Finding the strain along [001] under uniaxial stress that gives Al2Ga2PN3 (Cm) the wanted uniaxial stress

At which strain along [001] under uniaxial stress does the uniaxial stress of Al2Ga2PN3 (Cm) reach -1.90 GPa, within 0.40 GPa? We answer this with r2SCAN calculations in VASP. Runs are only possible at the following settings: -2, -1, +1 and +2 %.

The search begins at -2 %, with a result of -4.31 GPa. So far the value is too low. Since more stretching needs more tensile stress, the next run moves to the side that this points to, with +1 %, and gives 2.12 GPa.

A linear estimate through the two most recent results points to about -0.9 %. At -1 %, the nearest setting available, we get -2.16 GPa. With the result inside the tolerance around the target of -1.90 GPa, the search is complete.

Here are all of the runs from this part, in the order in which they were made.

| strain (%) | uniaxial stress (GPa) |
|---|---|
| -2 | -4.31 |
| 1 | 2.12 |
| -1 | -2.16 |